This section traces a search for the pressure at which the mean nearest-neighbour distance of GdInCuO4 (I4mm) equals 2.0702 Å, within 0.0009 Å, based on PBEsol calculations performed in VASP. No settings other than 0, 2, 4 and 6 GPa were considered in the runs.

The search opens with a run at 6 GPa, which gives 2.0642 Å. The current value is too low, and the physics offers a clear guide here: pressure usually brings the atoms closer together. Following this, the search turns to 2 GPa, where the value is 2.0762 Å. Fitting a straight line to the last two results gives an estimate of about 4.0 GPa. The nearest available choice is 4 GPa, where the calculation returns 2.0700 Å. The value falls within the tolerance, and the search stops here, having used three runs.